Finding the biaxial strain in the (110) plane that gives K2AgF4 (I4/mmm) the wanted strain normal to the plane

This section looks for the biaxial strain in the (110) plane that brings the strain normal to the plane of K2AgF4 (I4/mmm) to -1.5 % within 0.2 %. Each run is a PET-MAD-S 1.6 calculation in UPET 0.3.1. Calculations are limited to this set: -1.5, -0.75, +0.75 and +1.5 %.

At +1.5 %, our first calculation gives -1.9 %. We know that a crystal that is stretched in a plane usually gets thinner across it. With the current value too low, that points towards +0.75 %, and the run there gives -1.0 %. No available setting hits the target. The settings +0.75 % and +1.5 % are neighbours, and -1.5 % falls between their results without either coming close enough. The best we have is +1.5 %, which gives -1.9 %. Interpolating linearly between them, the target would be reached at about +1.17 %.